Screening crystals of two elements for a target band gap

This search covers 10 crystals of two elements. It seeks a band gap of 3.977 eV (tolerance 0.100 eV) and calculates it with RPBE in PySCF for one candidate at a time. Structures were relaxed beforehand with PBEsol. Each candidate's mean atomic mass is known beforehand, as listed below.

```json
[
  {"candidate": "SnO2", "structure": "P6_322", "mean atomic mass (u)": 50.24},
  {"candidate": "TaMo2", "structure": "Fmmm", "mean atomic mass (u)": 124.28},
  {"candidate": "CaO", "structure": "rock salt", "mean atomic mass (u)": 28.04},
  {"candidate": "GeO2", "structure": "P6_322", "mean atomic mass (u)": 34.88},
  {"candidate": "MnCo", "structure": "WC type", "mean atomic mass (u)": 56.94},
  {"candidate": "SnC", "structure": "P3m1", "mean atomic mass (u)": 65.36},
  {"candidate": "CaSe", "structure": "rock salt", "mean atomic mass (u)": 59.52},
  {"candidate": "CaS", "structure": "rock salt", "mean atomic mass (u)": 36.07},
  {"candidate": "K2S", "structure": "antifluorite", "mean atomic mass (u)": 36.75},
  {"candidate": "WS3", "structure": "ReO3 type", "mean atomic mass (u)": 70.00}
]
```

Earlier results for crystals of two elements show that those with a higher mean atomic mass mostly have a smaller band gap. This guides the choice here. The search starts with GeO2, which gives 3.312 eV. Below the target. A lower mean atomic mass is tried with CaO (28.04 u), which gives 4.029 eV. With this result the search is complete: this crystal meets 3.977 eV.